The task is to find a crystal with a minimum direct gap of 5.278 eV, within 0.100 eV, among 12 crystals of space group I-4. Calculations run one by one with r2SCAN+rVV10 in VASP. Relaxation of the structures preceded these runs and used PBEsol.

Candidates and their known mean atomic mass:

<table>
<tr><th>candidate</th><th>mean atomic mass (u)</th></tr>
<tr><td>ZrSnSe4</td><td>87.64</td></tr>
<tr><td>Al2AsPO8</td><td>23.99</td></tr>
<tr><td>ZrSnTe4</td><td>120.06</td></tr>
<tr><td>AlGaIn2Sb4</td><td>101.67</td></tr>
<tr><td>AlInCu2Te4</td><td>97.41</td></tr>
<tr><td>ZrSnS4</td><td>56.36</td></tr>
<tr><td>BaTiSnPbO6</td><td>60.71</td></tr>
<tr><td>Ga2CdTe4</td><td>108.89</td></tr>
<tr><td>MgZn4S5</td><td>44.61</td></tr>
<tr><td>In2CdTe4</td><td>121.78</td></tr>
<tr><td>KAuRe2O8</td><td>61.37</td></tr>
<tr><td>AlGaIn2N4</td><td>47.80</td></tr>
</table>

For crystals of space group I-4, earlier results link mean atomic mass and minimum direct gap. A higher mean atomic mass mostly means a smaller minimum direct gap. The next candidate is chosen on that basis.

The search starts with MgZn4S5, which gives 2.985 eV.

That is too low. Next comes a crystal with a lower mean atomic mass: Al2AsPO8, at 23.99 u. It gives 5.276 eV.

This crystal fits. The search is complete after two runs.